The aim is to find, among 15 crystals that contain zirconium, one with a formation energy of -3.172 eV/atom, within 0.100 eV/atom. Candidates are calculated one by one with PBEsol in the unnamed plane-wave code.

From earlier calculations, the volume per atom values are as follows.

```
candidate           volume per atom (Å³)
ZrHf2TaSi4 (Pmm2)                   16.9
Zr2NbO6 (P-3m1)                     10.6
Zr2CuAuSi4 (P-4m2)                  15.9
Zr2Si3Ge5 (I-4m2)                   23.9
ZrSe2 (fluorite)                    23.0
ZrAlWC (P6_3mc)                     14.7
Zr2VC3 (P-3m1)                      11.3
BaSrZr2O6 (Amm2)                    14.4
YbZrWO6 (P4mm)                      13.6
Zr2TiGeO8 (Cmm2)                    11.3
SrSc2ZrO6 (P4/mmm)                  12.4
ZrRuSi (P-62m)                      15.6
Zr4TeO7 (Pmm2)                      14.1
ScZrAg3Hg3 (Pm)                     19.2
Zr2PdSb3 (P-4m2)                    21.8
```

For crystals that contain zirconium, previous results link a larger volume per atom to a higher formation energy in most cases, which informs the next choice.

For SrSc2ZrO6, the first candidate, the formation energy comes out as -2.959 eV/atom. To bring the value down, Zr2VC3 is taken next, with a smaller volume per atom of 11.3 Å³. It gives -0.709 eV/atom. Contrary to the rule of thumb, Zr2VC3 is further from the target than the previous candidate. The volume per atom is not the only factor. To bring the value down, Zr2NbO6 is taken next, with a smaller volume per atom of 10.6 Å³. It gives -3.102 eV/atom. The target of -3.172 eV/atom is met by Zr2NbO6, at -3.102 eV/atom, after three runs.